**Searching crystals of four elements for a wanted maximum zone-centre phonon frequency without LO shift**

Among 12 crystals of four elements, the task is to find one with a maximum zone-centre phonon frequency without LO shift of 747.0 cm⁻¹, within 20.0 cm⁻¹. Candidates were run with MACE-MPA-0 in MACE, one by one. Below are the candidates with their mean atomic mass, a property known in advance.

| candidate | mean atomic mass (u) |
|---|---|
| Sc2AlInN4 (I-4m2) | 36.0 |
| CsCa4AsO3 (P-6m2) | 46.2 |
| ZrSi3Ge2C2 (P3m1) | 43.1 |
| Ba2TaFeO6 (Fm-3m) | 60.7 |
| Ni2PtTeO6 (R3) | 53.6 |
| Ge2Pb2Te3Se (Pmmm) | 127.7 |
| GaCuSO (P3m1) | 45.3 |
| K2Ta2P3Cl3 (Amm2) | 63.9 |
| GaIn3Te2Se2 (F222) | 103.4 |
| Mg2ZnSe2S (I-4m2) | 50.7 |
| MnMoCS (P-6m2) | 48.7 |
| Ca3BAsO3 (P6_3/mmc) | 31.7 |

Earlier results for crystals of four elements show that those with a higher mean atomic mass mostly have a lower maximum zone-centre phonon frequency without LO shift. This guides the choice of the next candidate.

Starting with Ge2Pb2Te3Se, the calculated maximum zone-centre phonon frequency without LO shift is 152.8 cm⁻¹. Since the value is too low, the next candidate should have a lower mean atomic mass. That is Ba2TaFeO6, at 60.7 u, and it yields 737.0 cm⁻¹. This crystal meets the target of 747.0 cm⁻¹ and is the one we wanted. The search took two runs.